There are 8 crystals of space group P4/mmm that contain phosphorus. We need one with an elastic constant C44 of 47.58 GPa within 3.00 GPa. Each candidate is run separately with r2SCAN in the unnamed code.

Earlier calculations give the formation energy of each candidate:

\begin{tabular}{lr}
\hline
candidate & formation energy (eV/atom) \\
\hline
GaNi5P & -0.4487 \\
CuSnPF & -0.7228 \\
BaSrPCl & -1.8818 \\
GaRh5P & -0.4596 \\
GaPd5P & -0.5927 \\
HfTiPC & -0.7977 \\
CaMgHf2P4 & -1.1061 \\
ZnSnPF & -0.6975 \\
\hline
\end{tabular}

The choice follows a trend seen in earlier results. For crystals of space group P4/mmm that contain phosphorus, those with a higher formation energy mostly have a higher elastic constant C44.

First candidate: GaNi5P. Its elastic constant C44 is 110.86 GPa. Too high. Next is a crystal with a lower formation energy: CaMgHf2P4, at −1.1061 eV/atom. It gives 54.85 GPa. Too high, so we look for a lower formation energy. BaSrPCl has −1.8818 eV/atom. It gives 15.64 GPa. The search ends here without a match. The expected formation energy lies between −1.8818 eV/atom and −1.1061 eV/atom. This follows from the data collected and the rule used to pick candidates. The untried candidates all lie outside this range. CaMgHf2P4 came closest, with 54.85 GPa.